Density of SiGeSn2O8 (P1) as a function of biaxial strain in the (010) plane

For SiGeSn2O8 (P1), the biaxial strain in the (010) plane is to be found at which the density equals 3.482 g/cm³ to within 0.007 g/cm³. The question is answered by calculations with r2SCAN, using the unnamed plane-wave code. No settings other than -1.6, -0.8, 0, +0.8 and +1.6 % were considered in the calculations.

The first run, at 0 %, gives 3.561 g/cm³. The next run used +0.8 %, which gave 3.523 g/cm³. This setting was chosen on the side indicated by physics, since stretching a crystal usually lowers its density and the preceding value was too high. A straight line through the last two runs reaches the target at about +1.66 %. The nearest available setting is +1.6 %, which gives 3.485 g/cm³. This value lies within the tolerance, so the search was concluded after three runs.